**Picking one of the films that contain germanium by its ionisation energy**

This page tracks a search through 14 films that contain germanium for an ionisation energy of 7.7 eV within 0.1 eV, with each candidate calculated separately in GPAW at the HSE06@PBE level. Before these calculations, all structures were relaxed with PBE. We start from the band gap of each candidate, which earlier calculations provide, as shown in the following table.

```
candidate       crystal structure              film  band gap (eV)
MgGeO3(001)                  C2/c             5.1 Å          4.420
SiGe2Sn(110)                I-42d   4.2 Å, H-capped          2.431
Ge5Te4S(010)                   Cm             4.2 Å          1.235
Ge2SnTe2S(010)                 Cm             4.2 Å          1.510
Ge3TeSeS(010)                  Cm            10.0 Å          1.103
SiGe4(100)                   C2/m  17.4 Å, H-capped          1.187
Al4GeO8(001)                 C2/m             7.6 Å          3.404
ZnGeO3(11-20)                 R3c            10.2 Å          2.664
Ge2TeS(010)                    Cm             4.0 Å          1.675
SiGe5(010)                   Imm2   6.1 Å, H-capped          1.876
GeC(10-10)               wurtzite  11.3 Å, H-capped          3.473
GeSiC2(110)                 I-42d   7.9 Å, H-capped          3.189
GeSe2(100)                   Fdd2             6.9 Å          1.752
GeSnSe2(11-20)                R3m             8.2 Å          1.349
```

Earlier results for films that contain germanium show that those with a larger band gap mostly have a higher ionisation energy, and this guides which candidate to try next. For Ge2TeS(010), the first candidate, the calculation yields 5.4 eV. Below target. The next choice is GeC(10-10), with a larger band gap of 3.473 eV. Its result is 4.9 eV. For GeC(10-10) the result went away from the target despite its band gap, a reminder that the rule of thumb is only rough. The search continues. Because the result is too low, we choose MgGeO3(001) next, whose band gap of 4.420 eV is larger. Its value is 7.7 eV. Since the result agrees with the target value, 7.7 eV, within the tolerance, this is the crystal we wanted.